At which biaxial strain in the (001) plane does the density of CoNiSiGe (P2_1) reach 7.93 g/cm³, within 0.01 g/cm³? PET-MAD-S 1.6 calculations in UPET answer this. The available settings are -2, -1, 0, +1 and +2 %, and no others.

At 0 %, the first result is 7.87 g/cm³.

So far the result is too low, and stretching a crystal usually lowers its density. The search therefore moves to −1 % and obtains 7.93 g/cm³. That meets the target 7.93 g/cm³ within the tolerance. Search complete after two runs.